### Strain along [001] under uniaxial stress as a control parameter for the transverse strain of AlGaB2N4 (Amm2)

The aim was to identify the strain along [001] under uniaxial stress at which AlGaB2N4 (Amm2) has a transverse strain of 0.3 %, within 0.1 %. To this end, r2SCAN calculations were carried out with VASP. Runs can be performed only at the settings -2, -1, +1 and +2 %, and no intermediate values are accessible.

At +1 %, a value of −0.3 % was obtained.

The value obtained so far was too low. Since a crystal that is stretched in one direction usually shrinks across it, the search moved to −1 %, which gave 0.3 %.

The target of 0.3 % is thus met within the tolerance, and the search was concluded after two runs.